The task is to find which of 10 crystals of space group R-3m that contain germanium has a band gap of 0.91 eV, within 0.10 eV. The band gap is calculated with HSE06 in VASP, one candidate at a time. All crystal structures were first relaxed with a different method, namely r2SCAN, and then used in these calculations.

What we know in advance is the mean atomic mass of each candidate, shown in the table below.

```
candidate    mean atomic mass (u)
SiGe                           50
Ge4TeS3                        64
ScAl2GeNO                      34
Mg3ZnGe2O8                     29
MgGeN2                         31
Si7Ge                          34
GeBi2Te2Se2                   129
MgGeAs2                        62
HfGeO4                         53
ScAlGeO                        40
```

The choice is guided by what earlier results show for crystals of space group R-3m that contain germanium: a higher mean atomic mass usually comes with a smaller band gap.

Starting with GeBi2Te2Se2, we find a band gap of 0.00 eV. To bring the value up, we move to a lower mean atomic mass and take Ge4TeS3, at 64 u. The calculation gives 0.35 eV. This is too low, so the next candidate should have a lower mean atomic mass: SiGe, with a mean atomic mass of 50 u. It gives 0.99 eV. The result meets the target of 0.91 eV within the tolerance, and this crystal is the one sought.